### Search for a specified volume per atom in crystals that contain tantalum

This section identifies which of 16 crystals that contain tantalum reaches a volume per atom of 15.658 Å³ to within 0.200 Å³. Each candidate is calculated in turn with r2SCAN in the unnamed code.

Below, each candidate is listed with its known mean atomic mass.

| candidate | structure | mean atomic mass (u) |
|---|---|---|
| TaVC2 | R3m | 63.98 |
| SrTa2PbO6 | Fm-3m | 75.27 |
| Hf2Ti3TaN6 | Cm | 63.80 |
| Ta2RuW | P4/mmm | 161.70 |
| TaWN2 | Cm | 98.20 |
| Ta3C2 | P6_3/mmc | 113.37 |
| Ta2AlRuPb4O12 | I4/mmm | 75.54 |
| Ti3TaC4 | Pm-3m | 46.57 |
| Ta2Al3 | P4/m | 88.57 |
| TaGaCd2Bi4 | Pmm2 | 163.93 |
| HfTa2Nb2C5 | Cm | 78.63 |
| MgTaPt2 | P4/mmm | 148.85 |
| TiTa3Si8 | C222 | 67.95 |
| TiTaSi | P-62m | 85.63 |
| TaW2Mo | P4/mmm | 161.15 |
| ZrTaNbSi6 | P2 | 59.29 |

Earlier results for crystals that contain tantalum link a higher mean atomic mass to a larger volume per atom in most cases, and the candidates are chosen accordingly. Ta2AlRuPb4O12 is calculated first and gives a volume per atom of 12.584 Å³. This is below the target, so a crystal with a higher mean atomic mass is next: TaWN2, with 98.20 u. It gives 12.371 Å³. Contrary to the rule of thumb, TaWN2 moved the result away from the target. The mean atomic mass thus does not determine the outcome alone, and the search goes on. Since the result falls short of the target, the next candidate has a higher mean atomic mass. This is Ta3C2 (113.37 u), which gives 13.281 Å³. Drawing a straight line through the last two points gives a mean atomic mass of about 153.00 u for the target. MgTaPt2, with 148.85 u, is the nearest of those left and gives 15.823 Å³. This crystal meets the target, and no further candidates are examined.